I want the pressure at which ScInN2 (I4_1/amd) has a mean nearest-neighbour distance of 2.1950 Å, to within 0.0020 Å. The runs are PBEsol calculations in Quantum ESPRESSO. My calculations are restricted to 0, 5, 10 and 15 GPa, so the answer has to come from those runs.

I start at 0 GPa, which gives 2.2274 Å. The last result is too high, and pressure usually brings the atoms closer together. I therefore chose 10 GPa as the next setting. Result: 2.1953 Å. This is close enough to 2.1950 Å, and the search ends.